MgGeN2 (P3m1) and the biaxial strain in the (0001) plane needed for a target minimum direct gap

To find where the minimum direct gap of MgGeN2 (P3m1) comes to 0.35 eV, within 0.01 eV, we vary the biaxial strain in the (0001) plane and calculate each setting with PBE+D3(BJ) in VASP. Only the settings -2.25, -1.5, -0.75 and 0 % are available for calculation.

At −2.25 %, the calculation returns 0.42 eV. No setting lies past the first one, and that first run gives a value that is too high. The search therefore turns to the remaining side and tries −0.75 %, which produces 0.28 eV. Drawing a straight line through the two latest points puts the target near −1.50 %. At −1.5 %, the nearest setting we can use, the value is 0.35 eV. That is within the tolerance, so the search stops here.